The minimum direct gap of In2S3 (R-3c) is to reach 1.71 eV, within 0.03 eV, by a suitable choice of biaxial strain in the (11-20) plane. Calculations with HSE06@PBE in GPAW find it. Structures: relaxed with PBEsol before the calculations reported here. We may compute the crystal at -1.5, 0, +1.5 and +3 % and at no other setting.

Run 1, at +3 %, gives 1.27 eV.

The first run, at an end of the range, falls short, so the remaining candidates all lie on one side of it. The next, 0 %, yields 1.70 eV.

This is within the tolerance, and the search stops here, after two runs.